The question is which of 8 crystals that contain hydrogen has a minimum direct gap of 2.48 eV, within 0.10 eV. We calculate the minimum direct gap one candidate at a time with LDA in Quantum ESPRESSO 7.5. Structural relaxation was done separately and earlier, with PBE.

For reference, the known values of mean atomic mass are:

```
candidate   structure  mean atomic mass (u)
Na3TaH6O7          R3                  21.6
CaHCl        P6_3/mmc                  25.5
Na2SbH2Cl          Pm                  34.2
Na3NbH6O7          R3                  16.5
SrH2         fluorite                  29.9
Na3AsH6O7          R3                  15.4
RbNaH2O2           Pm                  23.7
Ba2Hf2H3N3      P-4m2                  67.7
```

Within crystals that contain hydrogen, the minimum direct gap is mostly smaller when the mean atomic mass is higher, based on earlier results. We lean on that here.

First up is CaHCl, with a minimum direct gap of 3.37 eV.

That is too high, so we move to a crystal with a higher mean atomic mass: SrH2, at 29.9 u. It gives 2.54 eV.

So this is the one, and the search ends here.